The task is to pick from 12 films that contain silicon one whose net spin moment per atom is 0.694 μB, to within 0.030 μB. I run PBEsol calculations in VASP for one candidate after another.

From earlier calculations, the candidates have the following mean nearest-neighbour distances.

| candidate | crystal structure | film | mean nearest-neighbour distance (Å) |
|---|---|---|---|
| CoRuSiGe(001) | P2_1 | 9.4 Å | 2.3390 |
| ZrCoNiSi2(100) | I-4m2 | 3.7 Å | 2.2443 |
| FeCo3Si4(001) | – | 9 Å, Fe at the surface | 2.2873 |
| Fe2Co3Si4(111) | – | 9 Å, Fe at the surface | 2.2721 |
| NdMn2Si2(100) | I4/mmm | 3.9 Å | 2.4676 |
| CoNiSi2(110) | Pmm2 | 4.3 Å | 2.2873 |
| VPtSi(110) | half-Heusler | 8.1 Å | 2.4399 |
| Fe3RuSi4(001) | – | 9 Å, Ru at the surface | 2.2915 |
| ZrFe2Si2(100) | I4/mmm | 3.8 Å | 2.3531 |
| FeMoSi2(001) | P2_1 | 9.4 Å | 2.3542 |
| NdNi2Si2(100) | I4/mmm | 4.0 Å | 2.3458 |
| CdCoIrSi(110) | P4mm | 6.0 Å | 2.4520 |

Among films that contain silicon, a larger mean nearest-neighbour distance has mostly gone with a larger net spin moment per atom in earlier results, and this guides my choice.

1. The first candidate is ZrCoNiSi2(100). Its net spin moment per atom is 0.000 μB.
2. The result is below the target. Next I try NdNi2Si2(100), whose mean nearest-neighbour distance is larger (2.3458 Å), and obtain 0.703 μB.

This crystal is the answer, and I need no further candidates.